The aim is to find, among 8 crystals that contain phosphorus, a crystal whose minimum direct gap equals 1.2 eV to within 0.1 eV. Candidates are evaluated successively by BLYP calculations with VASP 6.6.1. All calculations were performed on structures previously relaxed at the PBEsol level.

For every candidate, the mean atomic mass is available beforehand and is summarized in the table.

```
candidate  structure  mean atomic mass (u)
BeSnP2         I-42d                 47.42
ScBAsP           R3m                 40.42
AlP         wurtzite                 28.98
P2O5            Fdd2                 20.28
P2Se5           Fdd2                 65.26
Ga5AsP4          R3m                 54.74
In5AsP4          R3m                 77.29
P2S5            Fdd2                 31.75
```

Among crystals that contain phosphorus, previous calculations indicate that a higher mean atomic mass generally accompanies a smaller minimum direct gap, and the selection is made accordingly.

The first candidate is P2Se5, with a calculated minimum direct gap of 0.5 eV. This result is too low, so a crystal with a lower mean atomic mass is chosen next: Ga5AsP4, with a mean atomic mass of 54.74 u. It gives 1.3 eV. This crystal is therefore the one sought, and the search ends after two runs.